**Searching among crystals of space group P3m1 for a chosen maximum zone-centre phonon frequency without LO shift**

This search asks which of 14 crystals of space group P3m1 reaches a maximum zone-centre phonon frequency without LO shift of 273 cm⁻¹, with a tolerance of 20 cm⁻¹. The calculations use PET-OMAD-S in UPET and treat the candidates one by one. For each candidate we also know the volume per atom from previous calculations. These values are collected in the following table.

| candidate | volume per atom (Å³) |
|---|---|
| CaZn3S4 | 21.497 |
| Zn3BeS4 | 17.978 |
| Ga3AlN4 | 11.156 |
| ScCuS2 | 17.484 |
| Al3Ga2BN6 | 10.053 |
| BeCd3Se2S2 | 23.564 |
| MgCd2Te2Se | 31.649 |
| Si2Sn3Pb3 | 32.864 |
| Al2B6AsP7 | 13.543 |
| TlAu3IN | 26.375 |
| Si3Ge3PbC | 20.463 |
| Si2Ge3Sn3 | 26.173 |
| Al6Cu3Ir | 14.837 |
| Al6SbAs2P3 | 22.524 |

A helpful pattern comes from earlier results for crystals of space group P3m1: when the volume per atom is larger, the maximum zone-centre phonon frequency without LO shift is mostly lower. We use this to decide where to look.

The first candidate is Al6Cu3Ir, and the calculation gives a maximum zone-centre phonon frequency without LO shift of 376 cm⁻¹. Since the result is too high, the next candidate should have a larger volume per atom. Zn3BeS4, at 17.978 Å³, gives 583 cm⁻¹. For Zn3BeS4 the rule of thumb fails, since the value moved away from the target. We keep in mind that the volume per atom is not all that counts and continue. Since the result is too high, the next candidate should have a larger volume per atom. TlAu3IN, at 26.375 Å³, gives 500 cm⁻¹. To bring the value down toward the target, we pick a crystal with a larger volume per atom, namely Si2Sn3Pb3 with 32.864 Å³. It yields 285 cm⁻¹. So this is the crystal we were looking for, with a result close enough to 273 cm⁻¹. The search took four runs.